**Finding the thickness of a film with (11-20) faces that gives CdZnS2 (R3m) a chosen electron affinity**

The question for CdZnS2 (R3m) is at which thickness of a film with (11-20) faces its electron affinity reaches 3.66 eV, within 0.01 eV. We answer it with HSE06@PBE calculations in GPAW. The geometries entering these calculations come from an earlier relaxation with r2SCAN. It is worth keeping in mind that the runs are limited to a fixed set of settings, namely 5.9, 7.9, 9.9 and 11.8 Å.

A first calculation at 9.9 Å yields 3.82 eV.

Too high, then. To learn which way to go, a second run is made at 5.9 Å, and it gives 3.65 eV.

This agrees with the target within the tolerance, which concludes the search.